Determination of the strain along [111] under uniaxial stress that gives PtSn2 (fluorite) a specified basal-plane product of resistivity and mean free path

The search concerns PtSn2 (fluorite) and asks which strain along [111] under uniaxial stress brings its basal-plane product of resistivity and mean free path to 13.167 ×10⁻¹⁶ Ω m², within 0.040 ×10⁻¹⁶ Ω m². The answer is obtained from PBEsol calculations in the unnamed plane-wave code. Calculations are available only at -3, -1.5, +1.5 and +3 %.

At -1.5 %, the starting point, the calculation gives 13.523 ×10⁻¹⁶ Ω m². The value is higher than the target. To establish which way to proceed, a second calculation is performed at +3 %, which yields 13.948 ×10⁻¹⁶ Ω m².

The previous step proved to be in the wrong direction. The next run is placed on the other side, at -3 %, and returns 13.166 ×10⁻¹⁶ Ω m². This is within the tolerance of the target, and the search ends here.

The runs described above are listed below in the order in which they were carried out.

```
strain (%)  basal-plane product of resistivity and mean free path (×10⁻¹⁶ Ω m²)
-1.5                                                                     13.523
3                                                                        13.948
-3                                                                       13.166
```